Among 13 films with (001) faces, one with a net spin moment per atom of 0.225 μB (tolerance 0.040 μB) is sought. The net spin moment per atom is calculated candidate by candidate using r2SCAN in the unnamed code. The geometries come from an earlier relaxation with PBEsol.

Previously calculated values of the density of states near the Fermi level are as follows for each candidate.

```
candidate       crystal structure                     film  DOS within 0.2 eV of the Fermi level (states/eV per atom)
Co(001)                       fcc                    8.7 Å                                                       0.66
Co2Cu(001)                   P2/m                   18.2 Å                                                       0.66
GaMo4Se8(001)               F-43m                   15.2 Å                                                       0.26
AlCo3Ru2(001)                   –  12 Å, Al at the surface                                                       1.00
Sr2VO4(001)                I4/mmm                   12.6 Å                                                       0.33
Ni2Pt(001)                   Immm                   11.6 Å                                                       1.18
Ni4Pt3Ru2(001)                  –  12 Å, Ru at the surface                                                       1.11
Ni4Pd2Pt3(001)                  –  12 Å, Pd at the surface                                                       1.09
CrB(001)                     Cmcm                   11.6 Å                                                       0.59
NiPd(001)                    C2/m                   17.3 Å                                                       0.97
SrCaVO4(001)                    –  13 Å, Ca at the surface                                                       0.41
BaSrVO4(001)                    –  13 Å, Ba at the surface                                                       0.28
CoRu(001)                       –  12 Å, Ru at the surface                                                       1.26
```

Among films with (001) faces, a higher density of states near the Fermi level has mostly gone with a larger net spin moment per atom in earlier results. The search uses this to pick the next candidate.

1. Starting with CoRu(001), the result is 0.838 μB.
2. The value is above the target. The next candidate has a lower density of states near the Fermi level: NiPd(001), at 0.97 states/eV per atom, which gives 0.594 μB.
3. The last two results, joined by a straight line, reach the target at a density of states near the Fermi level of approximately 0.53 states/eV per atom. The next candidate is therefore CrB(001) (0.59 states/eV per atom), giving 0.232 μB.

The search is complete after three runs, as this is the crystal sought.